**Selecting from crystals of two elements by bulk modulus**

Using PBEsol+D3 in GPAW 26.7.0, candidates from 11 crystals of two elements are calculated one after another to find a bulk modulus of 197.6 GPa, within 5.0 GPa.

Each candidate's mean nearest-neighbour distance, known from earlier calculations, appears in the following table.

| candidate | mean nearest-neighbour distance (Å) |
|---|---|
| BeSe (zinc blende) | 2.211 |
| BeSe (rock salt) | 2.422 |
| BeSe (NiAs type) | 2.423 |
| InN (wurtzite) | 2.144 |
| GaP (zinc blende) | 2.363 |
| BeSe (wurtzite) | 2.210 |
| SiC (zinc blende) | 1.886 |
| GeC (zinc blende) | 1.979 |
| InN (zinc blende) | 2.147 |
| SnC (zinc blende) | 2.169 |
| BaS (rock salt) | 3.156 |

For crystals of two elements, earlier results point to a link: a larger mean nearest-neighbour distance usually comes with a lower bulk modulus. The search uses this as a guide.

1. The first candidate is BeSe (rock salt), with a bulk modulus of 97.0 GPa.
2. This is too low, so a crystal with a smaller mean nearest-neighbour distance is next: SiC, with 1.886 Å. It gives 225.4 GPa.
3. Linear estimation from the last two results suggests a mean nearest-neighbour distance of about 2.002 Å. With 1.979 Å, GeC is the nearest candidate left. It yields 194.7 GPa.

With this result, the crystal sought has been found.